Matching a target mean nearest-neighbour distance within crystals that contain antimony

Which of 12 crystals that contain antimony has a mean nearest-neighbour distance of 1.812 Å, within 0.040 Å? Mean nearest-neighbour distance is calculated one candidate at a time with PBE+D3(BJ) in VASP. Candidates and their known mean atomic mass:

```
candidate      structure  mean atomic mass (u)
SbAsP2Cl2          P-6m2                 54.92
CuAu3Sb4            P2/m                142.69
AuSbAsBr             R3m                118.39
Sb8TeSe4S7            Pm                 82.10
CuSbPBr             P3m1                 74.05
Ga2Sb2Te3Se3          Cm                100.27
Ga3B3SbN5           P3m1                 36.12
InBi2SbTe4Se2         Cm                132.29
Mg2BiSbN4          I-4m2                 54.42
VSbBr8                P2                 81.19
In2Sb2Te3Se3         R3m                109.29
Bi2Sb2Te2Se3S         Cm                118.57
```

In earlier results for crystals that contain antimony, the mean nearest-neighbour distance is mostly larger when the mean atomic mass is higher. This is used to pick candidates. The first candidate, InBi2SbTe4Se2, gives 2.918 Å. This is too high, so a crystal with a lower mean atomic mass is taken next: Ga3B3SbN5, whose mean atomic mass is 36.12 u. It gives 1.767 Å. The value lies below the target, and a candidate with a higher mean atomic mass is taken: Mg2BiSbN4 (54.42 u), which gives 2.280 Å. The search ended without a match after three runs. From the results so far and the search rule, the wanted crystal should have a mean atomic mass between 36.12 u and 54.42 u, but no untried candidate falls in that range. The closest result was that of Ga3B3SbN5, at 1.767 Å.